The aim is the pressure that brings the lattice parameter a of VFeNiSi (I-4m2) to 4.019 Å within 0.004 Å. The calculations use PBE in VASP. Calculations are available only at 0, 4, 8, 12 and 16 GPa.

The first run, at 0 GPa, gives 4.082 Å. The value so far is too high. Since pressure usually shortens the lattice parameters, the next run used 4 GPa, which gave 4.059 Å. A straight line through the two most recent points meets the target near 11.0 GPa. The run at 12 GPa, the nearest possible setting, yields 4.018 Å. The result meets the target of 4.019 Å within the tolerance, ending the search after three runs.